**A search over films with (100) faces for a given surface energy**

We search 12 films with (100) faces for one whose surface energy equals 1.26 J/m² within 0.05 J/m². Each candidate requires a calculation with PBE, carried out in GPAW.

Earlier calculations give the mean nearest-neighbour distance for each candidate, as shown below.

```
candidate       crystal structure    film  mean nearest-neighbour distance (Å)
PdIrGe(100)                P4/nmm   5.8 Å                                 2.48
ZnHg2Te3(100)                Imm2   9.1 Å                                 2.70
Al3Ga(100)                 P2_1/m   6.6 Å                                 2.84
TaWSi4(100)                  C2/m  12.0 Å                                 2.59
ZnCu2(100)                   C2/m   3.9 Å                                 2.50
Ga5Sb4As(100)                Imm2   6.5 Å                                 2.61
Pd2SiGe(100)               Pmn2_1   6.9 Å                                 2.44
HfPtGe2(100)               Pmn2_1   5.8 Å                                 2.63
TeSe(100)                      C2  16.5 Å                                 2.56
AlGaInAs3(100)               Imm2   6.2 Å                                 2.53
NiGe(100)                    Pnma   8.1 Å                                 2.38
Sn(100)                  I4_1/amd   8.9 Å                                 3.05
```

In earlier results for films with (100) faces, the mean nearest-neighbour distance and the surface energy mostly move in opposite directions: a larger mean nearest-neighbour distance goes with a lower surface energy. This is used to select the next candidate.

We begin with Al3Ga(100), which gives 0.62 J/m². Too low. We move to a smaller mean nearest-neighbour distance and take HfPtGe2(100), whose mean nearest-neighbour distance is 2.63 Å. The result is 1.28 J/m². Since this is within the tolerance, this crystal is the one that was looked for.